## Finding the strain along [11-20] under uniaxial stress that gives GaN (wurtzite) a chosen minimum direct gap

The question is at which strain along [11-20] under uniaxial stress the minimum direct gap of GaN (wurtzite) reaches 2.978 eV, within 0.007 eV. Calculations with G0W0@PBE in VASP answer it. The crystal structures had been relaxed beforehand with PBEsol. The permitted settings are 0, +0.5, +1 and +1.5 %. Runs at other settings are not possible.

The search starts at 0 %. The value there is 3.094 eV.

The first setting tried was the outermost one available. The value it produced was too high. Only one direction is left open. The next run uses +1 % and returns 2.980 eV. The result matches the target of 2.978 eV within the tolerance. The search stops after two runs.